This search aimed to find the biaxial strain in the (11-20) plane that brings the mean nearest-neighbour distance of Si3N4 (P31c) to 1.7330 Å, within 0.0007 Å. All runs used PET-MAD-S 1.6+D3(BJ) in UPET. The possible settings were 0, +0.8, +1.6 and +2.4 %, and runs were restricted to these.

The search began at +2.4 %. The result was 1.7378 Å.
Because stretching a crystal usually moves its atoms apart and the last result was too high, the next setting followed directly: +1.6 %. Its run gave 1.7334 Å.
This was close enough to 1.7330 Å, which ended the search after two runs.